# Matching a required formation energy within crystals of space group R3c

There are 9 crystals of space group R3c to choose from, and the goal is a formation energy of -2.36 eV/atom within 0.08 eV/atom. Candidates are calculated in turn with PBE in VASP 6.6.1. The table lists the mean nearest-neighbour distance for each candidate, as obtained in earlier calculations.

| candidate | mean nearest-neighbour distance (Å) |
|---|---|
| MnGeO3 | 1.94 |
| LaAlSe3 | 2.46 |
| ScAlO3 | 1.93 |
| YCrO3 | 2.03 |
| Zr3CN | 2.28 |
| FeSbO3 | 1.96 |
| K3SbS4 | 2.69 |
| HfCoO3 | 2.04 |
| MnGeSe3 | 2.53 |

Among crystals of space group R3c, a larger mean nearest-neighbour distance has mostly gone with a higher formation energy in earlier results, so the next candidate is chosen accordingly.

1. The search begins with Zr3CN, which gives -1.06 eV/atom.
2. The result is above the target, so I moved to a crystal with a smaller mean nearest-neighbour distance, namely ScAlO3 at 1.93 Å. It gives -3.23 eV/atom.
3. The straight line through the two most recent results crosses the target at a mean nearest-neighbour distance of about 2.07 Å. HfCoO3, at 2.04 Å, is the closest candidate left and gives -2.35 eV/atom.

This is close enough to -2.36 eV/atom, and the search ends here after three runs.